Among 8 crystals that contain gold, the search looks for a Fermi velocity of 10.514 ×10⁵ m/s, within 0.070 ×10⁵ m/s. Each candidate is calculated in turn with WC in GPAW 26.7.0. Structural relaxation used a different method, PBE. Already available for all candidates is the mean atomic mass:

| candidate | mean atomic mass (u) |
|---|---|
| AlNiCuAu (F-43m) | 87 |
| InAgAu2 (P-6m2) | 154 |
| ZnAu (CsCl type) | 131 |
| AgAu2Sb (P-6m2) | 156 |
| Ag3Au (Cu3Au type) | 130 |
| Mg2InAu (Pmm2) | 90 |
| AuPdSn2 (P-3m1) | 135 |
| CuAuGe2 (P-3m1) | 101 |

Earlier results for crystals that contain gold show that those with a higher mean atomic mass mostly have a higher Fermi velocity. This guides the choice here.

First: Mg2InAu, with a Fermi velocity of 10.153 ×10⁵ m/s.

That is too low, so a crystal with a higher mean atomic mass is next: CuAuGe2, at 101 u. It gives 10.075 ×10⁵ m/s.

CuAuGe2 goes the wrong way despite its mean atomic mass. Other factors count too, and the search continues. To bring the value up, Ag3Au follows, whose mean atomic mass of 130 u is higher. Result: 10.485 ×10⁵ m/s.

With this result the search is complete: this crystal meets 10.514 ×10⁵ m/s.